I looked for the strain along [100] under uniaxial stress at which CoPtSi2 (Pmc2_1) has a uniaxial stress of 1.6 GPa, allowing 0.3 GPa either way, and used PET-OMat-S in UPET for every run. The available settings are -2.4, -1.2, +1.2 and +2.4 %. No runs are possible between or beyond these values.

I started at -2.4 %, which gave -1.8 GPa.

At this point the result was too low. It is known that more stretching needs more tensile stress, and that told me which side to search on. The next setting was +1.2 %, with a result of 1.1 GPa.

Closer, but not yet there. Going further, to +2.4 %, gave 2.4 GPa.

No setting met the tolerance. The target of 1.6 GPa lies between the results for +1.2 % and +2.4 %, which are neighbouring settings, but neither result is close enough. The closer of the two is +1.2 %, at 1.1 GPa. A straight line between the two results reaches the target at about +1.7 %.